Our aim was to find a candidate among 10 crystals that contain lanthanum with an effective electron mass within 0.050 mₑ of 0.374 mₑ. The calculations were done one crystal at a time in Quantum ESPRESSO with PBEsol. For the crystal structures we relied on a previous relaxation done with PBE.

For each candidate, the minimum direct gap is known from previous calculations:

| candidate | minimum direct gap (eV) |
|---|---|
| LaNbPb2O6 (C2/m) | 2.0 |
| LaYGa2O6 (P4/mmm) | 3.1 |
| LaYAl2O6 (R32) | 4.6 |
| BaLaGaO4 (I4mm) | 3.2 |
| LaScO3 (P-3m1) | 3.0 |
| LaHfTaO6 (P312) | 4.3 |
| LaTi2AuO6 (P4/mmm) | 1.6 |
| LaBO3 (P2_1/m) | 4.4 |
| La5ScO9 (R3) | 3.9 |
| Li3LaSeC (P3m1) | 1.7 |

Previous results for crystals that contain lanthanum suggest that the minimum direct gap and the effective electron mass tend to rise together: a larger minimum direct gap mostly means a larger effective electron mass. We let this guide our choice.

1. The first candidate is LaHfTaO6, and its effective electron mass comes out as 1.641 mₑ.
2. This is higher than we want, so we went to Li3LaSeC, whose minimum direct gap of 1.7 eV is smaller. We get 0.704 mₑ.
3. The result is too high. LaTi2AuO6, with a minimum direct gap of 1.6 eV, is a candidate with a smaller minimum direct gap, and it gives 0.403 mₑ.

The result for LaTi2AuO6, 0.403 mₑ, is within the tolerance, so LaTi2AuO6 is our answer. The search took three runs.